Question: which of 11 crystals that contain boron reaches a minimum direct gap of 1.123 eV, within 0.100 eV? I compute candidates one by one using r2SCAN+rVV10 in VASP 6.6.1.

Earlier calculations give the formation energy of each candidate:

| candidate | structure | formation energy (eV/atom) |
|---|---|---|
| GaB2N3 | C2/m | −0.8225 |
| B2O3 | R-3c | −2.5600 |
| InB2N3 | Cmcm | −0.5097 |
| AlB2N3 | P-6m2 | −0.6883 |
| GaBP2 | P-4m2 | −0.2740 |
| B3AsN2 | P-6m2 | 0.3737 |
| InBP2 | P-4m2 | −0.0215 |
| B2Se3 | P3_121 | −0.0318 |
| AlB5P3N3 | Amm2 | −0.2029 |
| AlBN2 | Pmma | −1.0015 |
| Ga3B5P2N6 | P3m1 | 0.0620 |

I rely on a trend from earlier results for crystals that contain boron: those whose formation energy is higher mostly have a minimum direct gap that is smaller. I start with GaBP2, which gives 0.954 eV. The result is below the target. Next is InB2N3, whose formation energy is lower at −0.5097 eV/atom. It gives 1.066 eV. This crystal fits the requirement. Search complete.